To find the biaxial strain in the (010) plane at which Zr3HfC4 (C2/m) has a strain normal to the plane of 1.83 %, within 0.20 %, a series of SevenNet-l3i5 calculations was run in SevenNet. Only the settings -3, -1.5, +1.5 and +3 % were available for the runs.

The search begins at +3 %, with a result of −1.68 %. At this point the result is too low. It is known that a crystal that is stretched in a plane usually gets thinner across it. This points the search toward −1.5 %, where the value is 0.91 %.

According to a straight line through the previous two runs, the target lies at about −3.1 %. At −3 %, the setting closest to this, the calculation gives 1.86 %. That value is close enough to the target of 1.83 %, and no further runs are needed.